This memo tracks a search: for CdGeN2 (R3m), what biaxial strain in the (0001) plane brings the mean nearest-neighbour distance to 1.9400 Å within 0.0010 Å? Each run uses PBE in VASP. The choice is restricted to the settings we can actually run, which are -1, 0, +1 and +2 %.

Starting point: 0 %, which gives 1.9467 Å. So far the result is too high. We know that stretching a crystal usually moves its atoms apart, so that points to -1 % as the next setting. It gives 1.9404 Å. Close enough to the target of 1.9400 Å, so we are done after two runs.